The task is to find which of 13 crystals of space group Cm has a volume per atom of 23.515 Å³, within 0.700 Å³. The volume per atom is calculated for one candidate at a time with PBEsol in GPAW.

For all candidates, the mean atomic mass is available in advance. The values are as follows.

```
candidate      mean atomic mass (u)
TaNbP4                        66.29
GaAlAs2                       61.64
TaSi2C3                       45.53
AlGa2InSb4                    96.04
SiGe6Sn4C                     79.23
Zn2Cd2TeSe3                   90.01
TaNb2VO10                     41.26
Si4Ge4PbC                     62.21
Ba4Y2ScInSe10                 93.15
Si11Sn                        35.64
HgZnTe2                      130.29
MgZn3Te4                      91.36
BaSrP2O6                      38.29
```

Earlier results for crystals of space group Cm show that those with a higher mean atomic mass mostly have a larger volume per atom. This trend guides the choice of candidates here. Starting with HgZnTe2, the result was 30.904 Å³. The value lies above the target. The next calculation was for AlGa2InSb4, which has a lower mean atomic mass (96.04 u), and the result was 30.062 Å³. The result exceeds the target. The next candidate is therefore TaNbP4, whose mean atomic mass is lower at 66.29 u. Its result was 15.613 Å³. A linear estimate from the last two results placed the target at a mean atomic mass of about 82.56 u. The nearest candidate left was SiGe6Sn4C (79.23 u), which gave 23.785 Å³. The result matches the target of 23.515 Å³, so this is the crystal that was looked for. The search took four runs.